The question was what biaxial strain in the (100) plane brings the minimum direct gap of LaTaSiGeO8 (I-4m2) to 4.94 eV, give or take 0.01 eV. I searched for the answer with HSE06@PBE in GPAW. The atomic positions and cells were taken from a prior PBEsol relaxation. Runs are possible only at -1.5, -0.75, 0, +0.75 and +1.5 %.

I began with -1.5 %, which gave 5.21 eV. The value from my first run was too high, and that run had used the last setting available in that direction. That left one side only, so I tried -0.75 % and got 5.19 eV. I was heading the right way but hadn't reached the target, so I tried 0 % next. The result was 5.13 eV. The last two runs, joined by a straight line, point to about +2.37 %. I went with +1.5 %, the closest I could do, which gave 4.94 eV. Close enough to the target, so I stopped here.